# Which biaxial strain in the (11-20) plane gives Y2NiRu3 (R-3m) the wanted volume per atom

Target: a volume per atom of 16.581 Å³ for Y2NiRu3 (R-3m), within 0.020 Å³. The biaxial strain in the (11-20) plane is varied. Runs use PBEsol in VASP. Runs are available only at 0, +1, +2 and +3 %.

First run: +1 %, giving 16.735 Å³. Current value: too high. It is known that stretching a crystal usually gives it more volume. That points to 0 %, which gives 16.585 Å³. This meets the target of 16.581 Å³. No further runs.